## Selection of a crystal with a given entropy at 298 K from crystals that contain tungsten

The question is which of 10 crystals that contain tungsten has an entropy at 298 K equal to 31.62 J/(K·mol of atoms) to within 0.50 J/(K·mol of atoms). Candidates are calculated one after another with PBEsol, using VASP. The candidates and their volume per atom, as obtained in earlier calculations:

| candidate | volume per atom (Å³) |
|---|---|
| TaW2Mo (Pmmm) | 16.01 |
| Ba2CaWO6 (I4/m) | 14.60 |
| Ca2WMoO8 (I-4) | 12.82 |
| WMo (CsCl type) | 15.52 |
| Sr2WMoO8 (I-4) | 14.45 |
| Ba2ZnWO6 (Fm-3m) | 13.24 |
| HfW2 (cubic Laves) | 17.88 |
| WMoSi4 (P4/mmm) | 13.33 |
| WAs2 (C2/m) | 16.73 |
| TaNbRuW (F-43m) | 15.84 |

Among crystals that contain tungsten, a larger volume per atom has mostly gone with a higher entropy at 298 K in earlier results. The next candidate is chosen on this basis.

The search begins with Ca2WMoO8, which gives 21.08 J/(K·mol of atoms).

To raise the result, TaW2Mo is chosen, whose volume per atom is larger (16.01 Å³). Its value is 31.89 J/(K·mol of atoms).

The result agrees with the target of 31.62 J/(K·mol of atoms) within the tolerance. This crystal is therefore the one sought, found after two runs.